### Biaxial strain in the (11-20) plane needed to reach a target band gap for Sc2GaInO6 (R3)

Sought here is the biaxial strain in the (11-20) plane that gives Sc2GaInO6 (R3) a band gap of 4.36 eV within 0.01 eV. The values come from r2SCAN+D3(BJ)-ATM in the unnamed code. All crystal structures had been relaxed with PBEsol before these calculations. Sampling is restricted to -2, -1, 0, +1 and +2 %, with nothing in between.

Starting at 0 % yields 4.45 eV. With the value above target and no direction yet known, a run at -1 % follows and yields 4.47 eV. The last step led away from the target. Reversing to +2 % gives 4.27 eV. Following a straight line through the last two runs leads to about +0.6 %. At +1 %, nearest to that, the result is 4.36 eV. The target of 4.36 eV is met within the tolerance, and the search is complete after four runs.

For reference, every run from the steps above is collected here, in order.

| strain (%) | band gap (eV) |
|---|---|
| 0 | 4.45 |
| -1 | 4.47 |
| 2 | 4.27 |
| 1 | 4.36 |